The aim is to locate the biaxial strain in the (0001) plane for which the volume per atom of MgZnO2 (P3m1) comes to 12.37 Å³ within 0.01 Å³, using PBE in VASP. We can run the calculation at 0, +0.8, +1.6 and +2.4 % and at no other setting.

At +1.6 %, the first result is 12.45 Å³. Because stretching a crystal usually gives it more volume, a result that is too high points toward 0 %. Running that setting gives 12.28 Å³. A straight line through the last two runs reaches the target at about +0.85 %. The nearest available setting is +0.8 %, which gives 12.37 Å³. This is close enough to the target of 12.37 Å³, and the search ends after three runs.